Using PBEsol in VASP, we calculate the mean nearest-neighbour distance of 12 crystals of space group I4/mmm one at a time until one reaches 1.7515 Å, within 0.0300 Å.

We start from the mean atomic mass of the candidates, which is known and listed here.

| candidate | mean atomic mass (u) |
|---|---|
| LuIr2Si2 | 123.12 |
| In2AuSn2 | 132.81 |
| Al4Co | 33.37 |
| Ta2PtRu | 164.51 |
| Sr2RhO4 | 48.88 |
| Na3BrCl2 | 36.63 |
| TlCu2Se2 | 97.88 |
| CuAu2 | 152.50 |
| YSc2GaN4 | 38.07 |
| BaRh2P2 | 81.02 |
| Ga5Te3S2 | 79.55 |
| VO2 | 27.65 |

Among crystals of space group I4/mmm, a higher mean atomic mass has mostly gone together with a larger mean nearest-neighbour distance in earlier results, and the search makes use of this.

Starting with LuIr2Si2, we obtain a mean nearest-neighbour distance of 2.5071 Å.

Since the value is too high, we move to a crystal with a lower mean atomic mass, namely VO2 at 27.65 u. Its result is 1.7620 Å.

That crystal meets the target within the tolerance, so the search concludes here, having taken two runs.